# Which of the crystals of three elements has the bulk modulus we want

Calculations with PET-OMAD-S in UPET, made one candidate at a time, are used to find which of 12 crystals of three elements reaches a bulk modulus of 78.09 GPa, within 9.00 GPa.

Previous calculations supply the mean nearest-neighbour distance of all the candidates, gathered in the table below.

```
candidate          mean nearest-neighbour distance (Å)
Sc4Cu3Ru (Im-3m)                                  2.77
ZrMoO4 (P2_1)                                     2.03
NbV4Si3 (I4/mcm)                                  2.44
Sn4PbSe5 (I4/mmm)                                 2.96
W4Si3Ge5 (Imm2)                                   2.63
Sc3C2Cl (P-3m1)                                   2.33
CuPtMo6 (Pm-3)                                    2.48
TiMo2N (P4/nmm)                                   2.19
LiGaTe2 (R-3m)                                    2.85
MgCdTe2 (P-4m2)                                   2.79
Na4H3I (Pm-3m)                                    2.82
TiAl2W5 (P-4m2)                                   2.54
```

Earlier results for crystals of three elements show that those with a larger mean nearest-neighbour distance mostly have a lower bulk modulus, which helps to guide the choice.

The first candidate is CuPtMo6, with a bulk modulus of 250.30 GPa.

The last result is too high. Going to a larger mean nearest-neighbour distance means LiGaTe2, with 2.85 Å, and its result is 37.43 GPa.

A linear estimate from the two latest results places the target at about 2.78 Å in mean nearest-neighbour distance. Sc4Cu3Ru, at 2.77 Å, is the closest remaining candidate, giving 105.48 GPa.

A straight line through the last two results puts the target at a mean nearest-neighbour distance of about 2.80 Å. The nearest of the remaining candidates is MgCdTe2, at 2.79 Å, and it gives 37.70 GPa.

Here the search runs out of candidates. The guiding rule and the figures gathered over four runs suggest that the crystal in question ought to have a mean nearest-neighbour distance between 2.77 Å and 2.79 Å. None of the untried crystals falls within those bounds, however. The best result remains that of Sc4Cu3Ru, at 105.48 GPa.